## Determination of the biaxial strain in the (0001) plane that gives WSe2 (P6_3/mmc) a prescribed volume per atom

The aim is to establish the biaxial strain in the (0001) plane for which the volume per atom of WSe2 (P6_3/mmc) lies within 0.05 Å³ of 19.45 Å³. To this end, runs at several settings were made with LDA in GPAW 26.7.0. The available settings are restricted to -1.6, -0.8, 0, +0.8 and +1.6 %, and no intermediate values can be computed.

The initial run is made at -1.6 %. It gives 18.99 Å³. At this stage the result is too low. It is known that stretching a crystal usually gives it more volume, and the search therefore moves to -0.8 %, where the value is 19.23 Å³.

According to a straight line through the last two points, the target lies at about -0.07 %. Of the available settings, 0 % is nearest. It yields 19.47 Å³. The result is thus close enough to the target, and the search is complete after three runs.